We wanted to find the biaxial strain in the (001) plane at which the band gap of Hf3PbO8 (Immm) came to 1.683 eV, within 0.030 eV, and answered this with PBEsol calculations in VASP 6.6.1. Only -3, -2, -1 and 0 % were open to calculation, so the answer had to be chosen from among these values.

We began at −1 % and obtained 1.509 eV. As the first value was too low and its trend unknown, a second run was made at −3 %, which gave 1.858 eV.

The linear estimate from the last two runs was about −2.0 %. The closest setting available was −2 %, and it gave 1.682 eV. The value was within the tolerance of the target, which ended the search.